At which pressure does the mean nearest-neighbour distance of ZrB2 (P6/mmm) come to 2.0320 Å, within 0.0010 Å? This is answered by PBEsol calculations carried out in Quantum ESPRESSO. The settings available for runs are limited to 0, 2.5, 5, 7.5 and 10 GPa.

At 2.5 GPa, a value of 2.0507 Å is obtained.
It is known that pressure usually brings the atoms closer together. With the current value too high, 7.5 GPa was therefore chosen next, and 2.0383 Å was obtained.
A straight line through the last two runs reaches the target at about 10.0 GPa. The nearest available setting is 10 GPa, which gives 2.0324 Å.
The target of 2.0320 Å is thus met within the tolerance, and the search is concluded after three runs.